The task is to locate the pressure for which the volume per atom of PbTiO3 (cubic perovskite) equals 11.927 Å³, with a tolerance of 0.030 Å³. All runs use PET-OMat-S+D3(BJ) in UPET. Because the runs were restricted to 0, 2.5, 5 and 10 GPa, intermediate settings are not considered here.

Starting at 0 GPa, the calculation returns 12.270 Å³. It is known that pressure lowers the volume per atom. With the current value too high, the search therefore continues at 2.5 GPa, where the result is 12.101 Å³.

The last two runs, joined by a straight line, point to roughly 5.1 GPa. Since 5 GPa is the nearest setting available, it is calculated next and gives 11.947 Å³. In total three runs were needed, as this result falls within the tolerance.